At which pressure does the mean nearest-neighbour distance of BiPO4 (Cmcm) reach 1.6895 Å, within 0.0010 Å? Calculations with PBEsol in SIESTA 5.4.2 are used to find it. Runs are possible at 0, 3, 6 and 12 GPa only.

A first calculation at 0 GPa yields 1.7056 Å. The result so far is too high, and pressure usually brings the atoms closer together. This points to 6 GPa. Result: 1.6889 Å. That meets the target of 1.6895 Å. Search complete.